## Data on PtS (P4_2/m): lattice parameter c versus share of S replaced by Se

The aim here is to find the share of S replaced by Se at which the lattice parameter c of PtS (P4_2/m) reaches 6.612 Å within 0.020 Å, using PBEsol calculations in VASP. Runs are available at 0, 12.5, 50, 75 and 100 % and at no other settings, which means the setting in question can only be one of these.

A first calculation at 75 % yields 6.829 Å. This is too high, and since one run alone does not show which way to go, a second run is made at 50 %, giving 6.753 Å. Drawing a straight line through the two most recent points puts the target at roughly 4 %, and the run at 0 %, the nearest available setting, yields 6.572 Å. From a straight line through the last two runs, the target should be reached at about 11 %. The next run is therefore made at 12.5 %, the nearest setting available, and gives 6.616 Å. Since the value is within the tolerance, the search ends at this run, having used four runs in total.